Using VASP with PBEsol, we search for the strain along [001] under uniaxial stress at which the uniaxial stress of Mg2SiO4 (Imma) equals 1.44 GPa to within 0.20 GPa. For this question, results are available only for -1, -0.5, +0.5 and +1 %.

At +1 %, the first calculation yields 2.07 GPa. We know that more stretching needs more tensile stress. With the current value too high, this points to −0.5 % as the next setting, and the run there gives −1.10 GPa. A linear estimate from the last two runs points to about +0.70 %. The nearest setting we can use is +0.5 %, and it gives 1.05 GPa. Since the neighbouring settings +0.5 % and +1 % give results on either side of the target of 1.44 GPa, and both fall outside the tolerance, the search cannot succeed with the settings available. The nearer result belongs to +0.5 %, at 1.05 GPa. Linear interpolation between the two suggests a setting of about +0.69 %.